Calculations with PBEsol in Quantum ESPRESSO were used to find the biaxial strain in its plane at which the mean nearest-neighbour distance of SnSe (single layer) is 2.6812 Å, within 0.0006 Å. The setting can only take the values 0, +1.5, +3 and +4.5 %.

I began at 0 % and got 2.6918 Å.

Result of the first run is too high, and it was taken at the outermost setting. The search therefore continues on the only side left, with +3 %, giving 2.6833 Å.

Continuing in the same direction to +4.5 % gives 2.6808 Å.

The target was 2.6812 Å, and this result is within the tolerance, which ends the search.